The search covers 12 crystals that contain calcium for a mean nearest-neighbour distance of 2.3333 Å ± 0.0200 Å. Each candidate is calculated separately with PBE+D4 in CP2K 2026.2. Each candidate's mean atomic mass is known in advance:

| candidate | mean atomic mass (u) |
|---|---|
| Ca4Cd4AsP3Cl4 (P-6m2) | 57 |
| CaAgO2 (Cmme) | 45 |
| CaO2 (I4/mmm) | 24 |
| CaIn2BiP (P6_3mc) | 102 |
| CaAg2H2Cl2 (P4/mmm) | 47 |
| CaCdF4 (R-3m) | 38 |
| CaF2 (Pnma) | 26 |
| CaMgCl4 (C2/m) | 34 |
| CaZn5 (F-43m) | 61 |
| CaGa5 (F-43m) | 65 |
| CaCu5 (F-43m) | 60 |
| CaCdPCl (P-6m2) | 55 |

Earlier results for crystals that contain calcium show that those with a higher mean atomic mass mostly have a larger mean nearest-neighbour distance. This guides the choice of the next candidate.

Candidate one, CaCdPCl, yields 2.6604 Å. The value is too high. CaMgCl4, whose mean atomic mass is lower at 34 u, gives 2.5780 Å. CaO2 follows, chosen for its lower mean atomic mass of 24 u. Result: 1.8319 Å. Estimating linearly, the target corresponds to a mean atomic mass of about 31 u. CaF2, at 26 u, is run next and gives 2.3396 Å. With this result inside the tolerance, this crystal is the answer. The search ends.